Progress on adjusting biaxial strain in the (001) plane to bring the mean nearest-neighbour distance of CdSiP2 (I-42d) to a target value

We want to find the biaxial strain in the (001) plane at which the mean nearest-neighbour distance of CdSiP2 (I-42d) comes to 2.361 Å, to within 0.001 Å, using MACE-MPA-0 calculations in MACE 0.3.16. Only the settings -1.5, -0.75, 0, +0.75 and +1.5 % are available for runs.

The first run, at 0 %, gives 2.358 Å.

Our current value was too low. Physics helps here: stretching a crystal usually moves its atoms apart. That fixes the side of the next setting, +0.75 %, and the run there gave 2.362 Å.

This result is inside the tolerance, so the search is complete.